The question here is at which biaxial strain in the (001) plane the minimum direct gap of Y3In5N8 (Cmm2) reaches 1.06 eV, within 0.02 eV. It is answered with LDA calculations in Quantum ESPRESSO. For this question the available runs cover -2.4, -1.2, 0, +1.2 and +2.4 % only.

At 0 %, the starting point, the calculation yields 1.19 eV. The result is above what is sought. To learn which way the setting should change, a second calculation is done at +1.2 %, which gives 1.05 eV.

This result lies within the tolerance, and the search ends. If one interpolates between the runs, the point where the value is exactly 1.06 eV lies near +1.11 %.